### Locating the share of O replaced by S at which LiO (P6_3/mmc) attains a prescribed lattice parameter c

Calculations with PBE in Quantum ESPRESSO are used to determine the share of O replaced by S at which LiO (P6_3/mmc) attains a lattice parameter c of 8.7415 Å, to within 0.1000 Å. Only the settings 0, 25, 50, 75 and 100 % are open to calculation, which means that the value in question has to be located within this fixed set.

We begin at 100 %, where the calculation gives 9.5989 Å.

The search began at an end of the available settings, where the result proved too high. With every remaining option on the opposite side, the natural next step was 75 %, and it produced 9.0770 Å.

A straight line through the last two runs reaches the target at about 59 %. The nearest available setting is 50 %, which gives 8.6974 Å.

This lies within the tolerance, and the search ends here.